Runs in GPAW with PBE are used to find the strain along [001] under uniaxial stress at which the volume per atom of AlIn (P4/mmm) comes to 22.057 Å³, to within 0.003 Å³. No setting other than 0, +1.5, +3 and +4.5 % can be run.

First run at 0 %: the result is 22.049 Å³.

+1.5 % is tried next because the value so far is too low and stretching a crystal usually gives it more volume. The result is 22.063 Å³.

No available setting reaches 22.057 Å³ within the tolerance. The target sits between the neighbouring settings 0 % and +1.5 %, and a straight line between their results meets it at about +0.9 %. The nearer of the two is +1.5 %, which gives 22.063 Å³.